# Adjusting the pressure to set the volume per atom of CaMg2Bi2 (P-3m1)

This search aims to find the pressure at which CaMg2Bi2 (P-3m1) attains a volume per atom of 29.39 Å³, to within 0.10 Å³, using PET-OMAD-S calculations in UPET 0.3.1. Because the runs could be performed only at 0, 1, 2 and 4 GPa, the search for the wanted value is restricted to these settings.

We begin at 2 GPa, which yields 28.02 Å³.
The value so far was too low. Because pressure lowers the volume per atom, the next run used 0 GPa, which gave 29.45 Å³.
This lies within the tolerance, so the search ends here.